Which of 10 crystals that contain aluminium has a band gap of 2.25 eV, within 0.09 eV? The band gap is calculated for one candidate at a time, with PBE in VASP 6.6.1.

Earlier calculations report the mean nearest-neighbour distance for all candidates. The values are collected in the following table.

| candidate | structure | mean nearest-neighbour distance (Å) |
|---|---|---|
| Al4Ni | R-3m | 2.6179 |
| Ti3AlC | Pm-3m | 2.2628 |
| YAl3N4 | P3m1 | 1.9400 |
| ScTa2AlO8 | I-4 | 1.8984 |
| AlH3Se3 | P2_12_12_1 | 1.6618 |
| AlAgSeO | R3m | 2.3313 |
| AlCoMo6 | Pm-3 | 2.5288 |
| Al3InAs2P2 | Pm | 2.4469 |
| AlInS3 | R3c | 2.4434 |
| GaAl3As4 | P2/m | 2.6462 |

Among crystals that contain aluminium, a larger mean nearest-neighbour distance mostly goes with a smaller band gap. This follows from earlier results and guides the search.

The first candidate is AlInS3. Its band gap comes out at 1.38 eV. Since the value is too low, we move to a smaller mean nearest-neighbour distance. The candidate is AlAgSeO (2.3313 Å), which gives 0.00 eV. AlAgSeO does not follow the rule of thumb. Its result lies further from the target, which shows that the mean nearest-neighbour distance is not all that counts. The search continues. Since the value is too low, we move to a smaller mean nearest-neighbour distance. The candidate is ScTa2AlO8 (1.8984 Å), which gives 3.52 eV. A straight line through the last two points suggests a mean nearest-neighbour distance of about 2.0546 Å. The candidate left that comes nearest is YAl3N4, with 1.9400 Å. It gives 2.30 eV. This crystal is the one we looked for. The search ends here.